Which of 14 films with (100) faces has an ionisation energy of 4.98 eV, within 0.06 eV? We calculated the ionisation energy for one candidate at a time with PBEsol in VASP 6.6.1. The table gives the mean nearest-neighbour distance of each candidate, taken from earlier calculations.

```
candidate,crystal structure,film,mean nearest-neighbour distance (Å)
IrSbTe(100),Pca2_1,6.4 Å,2.58
ZnCd2SeS2(100),Imm2,4.1 Å,2.34
GaAlN2(100),Pmn2_1,9.4 Å,1.86
Ga2AsN(100),Pmn2_1,5.4 Å,2.04
Cd5Se2S3(100),I-4m2,4.2 Å,2.49
NbMnO4(100),I-4m2,3.9 Å,1.85
NbPO5(100),P4/nmm,6.5 Å,1.61
AlIn2As3(100),I-4m2,10.5 Å,2.54
Al2GaP2N(100),Imm2,5.4 Å,2.12
Pb5Se3S2(100),I4/mmm,4.3 Å,2.77
Al2GaAs2P(100),Imm2,9.9 Å,2.39
In2PN(100),Pmn2_1,5.7 Å,2.22
NaNO2(100),Imm2,3.5 Å,1.52
HfSiSe(100),P4/nmm,7.2 Å,2.59
```

The choice is guided by earlier results for films with (100) faces: in these, a larger mean nearest-neighbour distance usually comes with a lower ionisation energy.

The search starts with ZnCd2SeS2(100), giving 5.88 eV. Above the target, hence a larger mean nearest-neighbour distance: Pb5Se3S2(100), with 2.77 Å, gives 4.82 eV. Linearly, the target should lie at a mean nearest-neighbour distance of about 2.71 Å. The nearest remaining crystal is HfSiSe(100) (2.59 Å), which gives 4.62 eV. For HfSiSe(100) the value went the wrong way despite the rule of thumb, which shows that the mean nearest-neighbour distance does not decide everything. We carried on. Since the value falls short, we chose Cd5Se2S3(100), with a smaller mean nearest-neighbour distance of 2.49 Å, and obtained 5.75 eV. The value is too high, so the next candidate, IrSbTe(100), has a larger mean nearest-neighbour distance (2.58 Å). It yields 4.86 eV. A straight line through the last two results puts the target at a mean nearest-neighbour distance of about 2.57 Å. Of those left, AlIn2As3(100) comes nearest (2.54 Å), and it gives 4.97 eV. So this is the one, and the search is complete after six runs.